A search among crystals of three elements for a crystal with a given electronic permittivity

Which of 8 crystals of three elements has an electronic permittivity of 2.4, within 0.1? We calculate the electronic permittivity one candidate at a time with PBEsol in Quantum ESPRESSO. Earlier calculations provide the band gap for every candidate, as summarised below.

```
candidate         structure  band gap (eV)
KNaTe                  Pnma           2.00
NaTaO3                  R3c           2.71
CsCaF3     cubic perovskite           7.10
CaCO3                  R-3c           5.04
Sc2AlN3               I-4m2           2.03
NaLiBr2              P4/mmm           4.36
NaNbS2             P6_3/mmc           0.59
K3AgBr4               Pm-3m           1.34
```

The choice of candidates was guided by earlier results for crystals of three elements, in which a larger band gap mostly came with a lower electronic permittivity. Starting with NaLiBr2, the calculated electronic permittivity is 3.2. This is too high, so a crystal with a larger band gap comes next: CaCO3, whose band gap is 5.04 eV. It gives 2.8. The value exceeds the target, so the next candidate has a larger band gap. This is CsCaF3, with 7.10 eV, and it gives 2.4. The search thus ends with this crystal as the one that was sought.